This section determines the biaxial strain in the (001) plane for which Si5SnC2 (Cm) attains a density of 3.46 g/cm³, to within 0.01 g/cm³, using PBE calculations in GPAW. Runs can be carried out only at -3, -1.5, 0, +1.5 and +3 %, so the answer has to be found among these settings.

At 0 %, the first run gives a value of 3.53 g/cm³.

So far the value is too high. Since stretching a crystal usually lowers its density, the next setting should lie on the side that corrects this, and +1.5 % was chosen. It gave 3.46 g/cm³. The value now agrees with the target of 3.46 g/cm³ within the tolerance, and the search is complete after two runs.